TiO2 (I4_1/amd): reaching a target minimum direct gap by varying the biaxial strain in the (001) plane

We want to find the biaxial strain in the (001) plane at which the minimum direct gap of TiO2 (I4_1/amd) reaches 2.82 eV, within 0.01 eV. To answer this, we run r2SCAN+D3(BJ) calculations in the unnamed code. The settings open to us are limited to -2, -1, 0, +1 and +2 %, so only these can be considered.

The first run, at 0 %, gives 2.88 eV. The value is above the target. With only one run we cannot yet tell the direction, so we try -2 % next, which gives 3.04 eV.

If we draw a straight line through the last two results, it meets the target near +0.8 %. We therefore run at +1 %, the closest available setting, and obtain 2.82 eV. With this, the target of 2.82 eV is met within the tolerance, and we stop.